## Finding the strain along [010] under uniaxial stress that brings ZrPtS4 (P2/m) to a chosen mean nearest-neighbour distance

We look for the strain along [010] under uniaxial stress that brings the mean nearest-neighbour distance of ZrPtS4 (P2/m) to 2.4437 Å, within 0.0009 Å, using PET-OMat-S+D3(BJ) calculations in UPET. We can compute the crystal only at -4.5, -3, -1.5 and 0 %.

Starting at 0 %, we get 2.4485 Å.

So far the result is too high, and physics points the way: stretching a crystal usually moves its atoms apart. The search therefore tries -1.5 % and obtains 2.4453 Å.

We continue in the same direction to -3 % and obtain 2.4410 Å.

Neither -3 % nor -1.5 % hits the target within the tolerance, although these neighbouring settings bracket 2.4437 Å. The closest result belongs to -1.5 %, at 2.4453 Å. Drawing a straight line between the two gives an estimate of about -2.1 % for where the target lies.